## Matching a desired volume per atom within crystals of space group R3m that contain platinum

Calculations with PBEsol in VASP 6.6.1 were performed for one candidate at a time, in order to identify among 13 crystals of space group R3m that contain platinum one whose volume per atom is 11.10 Å³, within 0.50 Å³. The mean atomic mass of each candidate is already known and is listed below.

```
candidate    mean atomic mass (u)
Cu2PtIr                    128.60
PtGeTeSe                   118.57
BaHfPt2Bi2                 187.32
CoCuPt2                    128.16
Fe2NiPt                     91.37
PtPbTeSe                   152.21
ZnPtP2                      80.60
Co2Pt2SnSb                 124.75
GdYPt2Pb2                  175.12
PtGe4Te2Se3                 97.77
Lu2NiPtSb2                 141.21
CoNiPt2                    126.95
Co3Ni3Pt                    78.28
```

Among crystals of space group R3m that contain platinum, a higher mean atomic mass has been found in earlier results to go mostly with a larger volume per atom, and the choice of candidates was guided accordingly. For Co2Pt2SnSb, the first candidate, the calculation gave 18.20 Å³. This result is too high, so a candidate with a lower mean atomic mass was taken next: ZnPtP2, with a mean atomic mass of 80.60 u. It gave 18.97 Å³. For ZnPtP2, the value departed from the target, showing that the mean atomic mass is not all that matters. The search went on. A crystal with a lower mean atomic mass was needed after this high value, and Co3Ni3Pt, at 78.28 u, was calculated, giving 11.30 Å³. This crystal is thus the one that was looked for, and no further candidates were calculated.